Searching crystals of space group Imm2 that contain phosphorus for a wanted transverse speed of sound

Which of 10 crystals of space group Imm2 that contain phosphorus has a transverse speed of sound of 2.7 km/s, within 0.1 km/s? We calculate the transverse speed of sound with PET-OMat-S+D3(BJ) in UPET, one candidate at a time. The table below lists the mean atomic mass of each candidate, which is already known:

| candidate | mean atomic mass (u) |
|---|---|
| Al3AsP2 | 36 |
| B3AsP2 | 28 |
| CuSi2P3 | 35 |
| Al5B2P7 | 27 |
| In2B3PN4 | 35 |
| In5AsP4 | 77 |
| Al5AsP4 | 33 |
| Ga3AsP2 | 58 |
| AgSi2P3 | 43 |
| In3AsP2 | 80 |

Earlier results for crystals of space group Imm2 that contain phosphorus guide the search. In these crystals, the transverse speed of sound is mostly lower when the mean atomic mass is higher.

1. The first candidate, AgSi2P3, gives 3.2 km/s.
2. The result lies above the target. We therefore turn to Ga3AsP2, whose mean atomic mass of 58 u is higher, and obtain 3.2 km/s.
3. A higher mean atomic mass should bring the value down, so we try In5AsP4 (77 u) and find 2.5 km/s.

The search ends here without a match. The results so far, together with the rule that guides the search, place the wanted crystal at a mean atomic mass between 58 u and 77 u, but none of the untried candidates falls in that range. The closest result is that of In5AsP4, at 2.5 km/s.